The task is to find which of 8 crystals that contain aluminium has a net spin moment per atom of 0.58 μB, within 0.02 μB. We calculate the net spin moment per atom one candidate at a time with LAK in VASP 6.6.1. Earlier calculations give the density of states near the Fermi level of each candidate, as listed below.

<table>
<tr><th>candidate</th><th>structure</th><th>DOS within 0.2 eV of the Fermi level (states/eV per atom)</th></tr>
<tr><td>AlCo</td><td>P6/mmm</td><td>0.466</td></tr>
<tr><td>NbMn2Al</td><td>Heusler</td><td>0.585</td></tr>
<tr><td>AlCoPt</td><td>half-Heusler</td><td>1.246</td></tr>
<tr><td>NbAlCo2</td><td>Heusler</td><td>0.205</td></tr>
<tr><td>AlCoNi</td><td>half-Heusler</td><td>1.147</td></tr>
<tr><td>AlCu2Mo</td><td>F-43m</td><td>0.318</td></tr>
<tr><td>La2AlRuO6</td><td>Fm-3m</td><td>0.337</td></tr>
<tr><td>AlNi3</td><td>Cu3Au type</td><td>0.441</td></tr>
</table>

Within crystals that contain aluminium, a higher density of states near the Fermi level mostly means a larger net spin moment per atom, as earlier results show. This trend steers the selection.

The first calculation, for AlCoPt, returns a net spin moment per atom of 0.75 μB. That is too high, so the next candidate has a lower density of states near the Fermi level: NbMn2Al, at 0.585 states/eV per atom. It gives 1.39 μB. NbMn2Al breaks the rule of thumb and moves the value away from the target. Other factors besides density of states near the Fermi level clearly matter, so the search proceeds. To bring the value down, we pick a crystal with a lower density of states near the Fermi level, NbAlCo2 at 0.205 states/eV per atom. It gives 0.50 μB. The linear estimate from the last two results points to a density of states near the Fermi level near 0.239 states/eV per atom. We take AlCu2Mo (0.318 states/eV per atom), the nearest of those left, and get 0.57 μB. That value meets the target, which identifies this crystal and ends the search.